Finding the pressure that gives AlGa2In2P5 (R3m) a wanted mean nearest-neighbour distance

At which pressure does the mean nearest-neighbour distance of AlGa2In2P5 (R3m) reach 2.4159 Å, within 0.0010 Å? This is answered with PBE calculations in Quantum ESPRESSO 7.5. The available settings are 0, 0.5, 1 and 1.5 GPa. Runs at other values are not possible.

We start at 1.5 GPa and obtain 2.4029 Å.

So far the result is too low. From physics we know that pressure usually brings the atoms closer together. Following that, the next run is at 1 GPa, which gives 2.4080 Å.

From the last two results, a straight line meets the target at roughly 0.23 GPa. The run at 0 GPa, the closest available, gives 2.4187 Å.

Between 0 GPa and 1 GPa the value passes the target, so the next setting is 0.5 GPa. The result is 2.4133 Å.

No available setting meets the tolerance. The target 2.4159 Å falls between the results of the neighbouring settings 0 GPa and 0.5 GPa. Of these, 0.5 GPa comes closest, at 2.4133 Å. Drawing a straight line between the two results, the target would be reached at about 0.26 GPa.